Finding the pressure that gives CsInCl4 (P4_2/nmc) its wanted effective electron mass

At which pressure does the effective electron mass of CsInCl4 (P4_2/nmc) reach 0.45 mₑ, within 0.01 mₑ? Calculations with PBE in ABINIT answer this. The crystal structures come from an earlier relaxation with PBEsol. Only the settings 0, 2, 4 and 8 GPa are available for a run, and the search stays within them.

The first run, at 0 GPa, gives 0.61 mₑ. The search starts at the end of the available range, but the value there is too high. As a result, every remaining candidate lies on one side, and 2 GPa comes next. It yields 0.53 mₑ.

A linear estimate from the last two runs puts the target near 4.0 GPa. We run the nearest available setting, 4 GPa, and obtain 0.49 mₑ. Still not far enough, so the search moves further to 8 GPa, which gives 0.45 mₑ. The result falls within the tolerance, which completes the search.